## Screening crystals that contain antimony by transverse speed of sound

Using MACE-MPA-0+D3(BJ) in MACE 0.3.16, we search 13 crystals that contain antimony for one with a transverse speed of sound of 2.440 km/s, allowing a deviation of 0.040 km/s. Candidates are calculated one at a time. We start from the mean nearest-neighbour distance of each candidate, which earlier calculations have already provided:

```
candidate      structure  mean nearest-neighbour distance (Å)
AlTlSb2            P-4m2                                 2.73
In6SbAs5            P3m1                                 2.66
GaIn4SbAs4          Imm2                                 2.60
Al3In3SbAs2P3         Cm                                 2.45
Ga6SbAs5            P3m1                                 2.47
Y2BiSb3Br2O8        I4mm                                 2.33
AuSbO4              C2/c                                 1.99
GaIn4Sb3As2           Cm                                 2.64
Al6SbAs5            P3m1                                 2.46
AlGa2SbAs2          Imm2                                 2.49
AlGaIn2Sb3As          Pm                                 2.62
Ba2BiSbO6          Fm-3m                                 2.25
CuSiSbS              R3m                                 2.27
```

We can narrow the search with a trend seen in earlier results for crystals that contain antimony: those with a larger mean nearest-neighbour distance mostly have a lower transverse speed of sound.

The search starts with Al6SbAs5, which gives 2.921 km/s. The value lies above the target. We therefore choose a crystal with a larger mean nearest-neighbour distance, namely In6SbAs5 (2.66 Å), which gives 1.831 km/s. Drawing a straight line through the previous two points, the target should be near a mean nearest-neighbour distance of 2.55 Å. The nearest remaining candidate is GaIn4SbAs4, at 2.60 Å, which gives 1.970 km/s. That is too low. Moving to a smaller mean nearest-neighbour distance, we take Ga6SbAs5, whose mean nearest-neighbour distance is 2.47 Å. Its result is 2.460 km/s. This crystal is the one we were looking for, so the search ends after four runs.